## Search among crystals of space group Pm for a chosen Debye temperature

The aim is to find, among 13 crystals of space group Pm, a crystal whose Debye temperature is 184 K to within 10 K. The Debye temperature was computed with PET-OMat-S in UPET 0.3.1, one candidate at a time. Earlier calculations give the volume per atom of every candidate. These values are collected in the table below.

```
candidate      volume per atom (Å³)
AlIn7Sb2P6                     28.0
Ti5Nb2NiSi8                    14.9
Zn4TeSe2S                      24.2
V3Bi3N8                        16.3
Co2Ni4PtIrSi8                  12.8
AlGa2In3P6                     23.5
ZrNbW2Si4                      15.4
YScAl2N4                       13.5
Cd10Te3Se5S2                   31.0
AlGa3In2P6                     22.6
HfW2MoN4                       10.6
Zr5HfC2N4                      12.4
Zn2CdHgTe2Se2                  29.9
```

Earlier results for crystals of space group Pm show that those with a larger volume per atom mostly have a lower Debye temperature. We use this to guide the choice of candidates. A first calculation for YScAl2N4 gives 517 K. The value lies above the target. A crystal with a larger volume per atom is therefore next: Cd10Te3Se5S2, whose volume per atom is 31.0 Å³. It gives 178 K. This crystal satisfies the target of 184 K, which ends the search.